The biaxial strain in the (11-20) plane at which the volume per atom of PtSb (NiAs type) equals 20.486 Å³, to within 0.030 Å³, is found by calculations in UPET 0.3.1 with PET-OMAD-S. The calculations are restricted to the settings -2, -1, 0, +1 and +2 %.

A first calculation at 0 % returns 20.586 Å³. The current result is too high. It is known that stretching a crystal usually gives it more volume. The search therefore moves to −2 %, which yields 20.250 Å³. A line through the last two points meets the target at about −0.6 %. The run at −1 %, the nearest setting, yields 20.414 Å³. The search ends without a match. The neighbouring settings −1 % and 0 % give results on either side of 20.486 Å³, and both lie outside the tolerance. The nearer of the two is −1 % (20.414 Å³). Linear interpolation places the target at about −0.6 %.